**Adjusting share of Mg replaced by Cd to reach a chosen mean nearest-neighbour distance in MgO (rock salt)**

For MgO (rock salt), I searched for the share of Mg replaced by Cd that brings the mean nearest-neighbour distance to 2.307 Å ± 0.010 Å. All runs used MACE-MPA-0 in MACE 0.3.16. Calculations can be carried out at 0, 25, 50, 75 and 100 % and at no other setting.

I started at 0 % and obtained 2.128 Å.
I started at the end of the available range and got a value that was too low. That leaves only the settings on one side, and I continued with 25 %, which gave 2.221 Å.
A straight line through the last two runs reaches the target at about 48 %. The nearest available setting is 50 %, which gave 2.288 Å.
That moved toward the target but fell short. Going further, to 75 %, gave 2.342 Å.
I found no setting that gives 2.307 Å within the tolerance. The settings 50 % and 75 % are adjacent, and their results lie on either side of the target without reaching it. Of the two, 50 % comes closest with 2.288 Å. Interpolating linearly, the target would be reached at about 59 %.